For TiAl3 (I4/mmm), the biaxial strain in the plane normal to [001] is adjusted until the volume per atom comes to 16.14 Å³, within 0.07 Å³. The volume per atom is calculated with PBE in the unnamed plane-wave code. Runs are available only at -2.43, -1.2, -0.71, 0, +0.28, +1.63 and +1.91 %.

Starting at 0 %, the calculation gives 15.94 Å³. The last result was too low. The next setting was chosen on the side indicated by a known effect. That effect is that stretching a crystal usually gives it more volume. With +1.63 %, the value is 16.35 Å³. A straight line through the last two results meets the target near +0.80 %. The run at +0.28 % gives 16.01 Å³. The result for +0.28 % lies on one side of 16.14 Å³, and the result for +1.63 % lies on the other. No setting lies between +0.28 % and +1.63 %. Neither result is close enough. The nearer result belongs to +0.28 % and is 16.01 Å³. A linear estimate for the target setting is about +0.80 %.